Which pressure gives ZrHfSiO6 (P2) a volume per atom of 20.495 Å³, within 0.030 Å³? Runs with PET-MAD-S 1.6 in UPET 0.3.1 are carried out until this is settled. Only the settings 0, 0.5, 1, 1.5 and 2 GPa can be used in the calculations.

We begin at 0 GPa and obtain 20.634 Å³. The value obtained so far is too high. Since pressure lowers the volume per atom, the next run uses 0.5 GPa, which gives 20.507 Å³. Since this is within the tolerance, the search is complete.